# Selection among crystals of two elements by density of states near the Fermi level

This search looks for a crystal with a density of states near the Fermi level of 0.31 states/eV per atom, within 0.02 states/eV per atom, among 9 crystals of two elements. Each candidate is calculated separately with vdW-DF-cx as implemented in VASP. Geometries were taken from a prior relaxation with PBE+D3(BJ). The candidates and their known mean atomic mass are listed below.

```
candidate	mean atomic mass (u)
PtSe2 (CdI2 type)	117.7
HfTe2 (CdI2 type)	144.6
TiTe2 (CdI2 type)	101.0
VSe2 (CdI2 type)	69.6
TaSe2 (P6_3/mmc)	113.0
TaTe2 (P6_3/mmc)	145.4
TaO2 (P6_3/mmc)	71.0
TaS2 (P6_3/mmc)	81.7
NbSe2 (P6_3/mmc)	83.6
```

For crystals of two elements, earlier results indicate that the density of states near the Fermi level is mostly lower where the mean atomic mass is higher. This trend is used to select the next candidate.

1. TaO2 is calculated first. Its density of states near the Fermi level is 0.90 states/eV per atom.
2. As the result lies above the target, HfTe2 is chosen next for its higher mean atomic mass of 144.6 u. It yields 0.30 states/eV per atom.

This lies within the tolerance, which identifies this crystal as the one sought.